## Tuning the strain normal to the plane of Al3In5N8 (P3m1) through the biaxial strain in the (0001) plane

Which biaxial strain in the (0001) plane brings the strain normal to the plane of Al3In5N8 (P3m1) to −1.0 %, within 0.1 %? PBE calculations in Quantum ESPRESSO 7.5 give the answer. Settings are limited to -1.6, -0.8, +0.8 and +1.6 %.

A first run at −0.8 % yields 0.5 %. Because a crystal that is stretched in a plane usually gets thinner across it, a value that is too high points to +1.6 % as the next setting. It gives −1.0 %. This is within tolerance of the target, so the search ends.